The question is at what share of Ni replaced by Pt the formation energy of MnFeNi5Pd (Amm2) equals −0.2507 eV/atom, give or take 0.0040 eV/atom. Each run is a PBE calculation in GPAW 26.7.0. Only a fixed set of settings can be run here: 0, 40, 60, 80 and 100 %.

A first run at 40 % comes out at −0.1861 eV/atom. The value is above the target. To see which way the setting acts, we try 0 % and get −0.0934 eV/atom. A linear estimate from the last two points puts the target near 68 %. We run the closest available setting, 60 %, and get −0.2189 eV/atom. Drawing a straight line through the last two results gives roughly 75 %. The nearest setting we can use is 80 %, and it gives −0.2432 eV/atom. That was the right way, though not far enough. A run further on, at 100 %, gives −0.2532 eV/atom. That is within the tolerance, so the search stops here.